Finding the biaxial strain in the plane normal to [001] at which AlN (wurtzite) reaches a target band gap

The aim is to find the biaxial strain in the plane normal to [001] at which the band gap of AlN (wurtzite) equals 3.60 eV to within 0.03 eV. I use PBEsol calculations carried out with the unnamed plane-wave code. For this question I was limited to 0, +0.6, +1.2, +1.8, +2.4 and +3 %.

I begin at 0 %, where I find 4.09 eV. My first result, obtained at one limit of the settings, exceeded the target. With only one direction left to explore, I ran +0.6 % next and obtained 3.97 eV. Drawing a straight line through the two most recent results, I place the target at about +2.45 %. The calculation at +2.4 %, the closest setting available, yields 3.61 eV. This matches the target of 3.60 eV within the tolerance, so I stopped the search after three runs.

The following table collects these runs in the order I made them.

| strain (%) | band gap (eV) |
|---|---|
| 0 | 4.09 |
| 0.6 | 3.97 |
| 2.4 | 3.61 |